Which of 9 crystals that contain zinc has a band gap of 1.77 eV, to within 0.07 eV? Calculations with PBE in SIESTA, one candidate at a time, answer this. The geometries used here come from an earlier relaxation with LDA.

The table below gives the mean atomic mass of each candidate, which is already known.

```
candidate    structure  mean atomic mass (u)
TiZn6W          P4/mmm                    78
ZnCdTe2            R3m                   108
Mg7ZnO8           Cmmm                    23
CaZnBeGe2       P4/nmm                    52
Zn5CdHg2Te8         Pm                   116
Zn5CdHg2S8          Pm                    69
ZnPt2Se3         P-3m1                   115
ZnFeTe2            R3m                    94
MgZn2O3             Cm                    34
```

Among crystals that contain zinc, a higher mean atomic mass has mostly gone with a smaller band gap in earlier results. We use this to choose the next candidate.

The search begins with Mg7ZnO8, giving 3.84 eV. This is above the target, so we move to a crystal with a higher mean atomic mass, namely TiZn6W (78 u), which gives 0.00 eV. From a straight line through the last two results, the mean atomic mass we want is about 53 u. The nearest remaining candidate is CaZnBeGe2 (52 u), giving 0.00 eV. The result is too low. Choosing a lower mean atomic mass, we take MgZn2O3, whose mean atomic mass is 34 u, and get 1.78 eV. This is the crystal in question, found after four runs.